At what share of Ge replaced by Si is the Debye temperature of VMoGe4 (Cmme) 576.36 K, to within 9.00 K? We find out with PBEsol calculations in the unnamed code. Runs are possible only at 0, 25, 50 and 87.5 %.

We start at 87.5 % and get 711.79 K. The first run uses the setting at one end of the range and gives a value that is too high. Only settings on one side remain, so 25 % comes next. It gives 572.40 K. The result is close enough to the target of 576.36 K. The search stops here. Between the runs, an interpolation puts exactly 576.36 K at about 26.8 %.